At which strain along [1-100] under uniaxial stress does the volume per atom of Si2GeSn (P3m1) come to 23.844 Å³, within 0.020 Å³? This is determined below with PBEsol in the unnamed code. The settings considered here are restricted to -2.25, -1.5, -0.75 and 0 %.

The first run, at 0 %, yields 23.885 Å³.
It is known that stretching a crystal usually gives it more volume. With the current value too high, the calculation was therefore repeated at -0.75 %, which yielded 23.805 Å³.
None of the available settings reproduces 23.844 Å³ within the tolerance. It lies between the values for the adjacent settings -0.75 % and 0 %, of which -0.75 % is the closer, with 23.805 Å³. A straight line through both results reaches the target at approximately -0.38 %.